Finding the share of Ba replaced by Sr that gives Ba2HN (P-3m1) its target density

We want the share of Ba replaced by Sr at which the density of Ba2HN (P-3m1) comes to 4.444 g/cm³, give or take 0.070 g/cm³, and we are finding it with PBEsol in VASP. We can carry out the calculations at 0, 33.3, 50, 83.3 and 100 %, and at no other settings.

We started at 0 % and got 5.507 g/cm³. A value that is too high from the very end of the range narrows things down to one side. Our next run therefore used 33.3 %, and it returned 5.112 g/cm³. Following a straight line through the last two runs, the target should be near 90 %. At 83.3 %, the nearest setting available, we get 4.411 g/cm³. With that inside the tolerance, we can stop. The search used three runs altogether.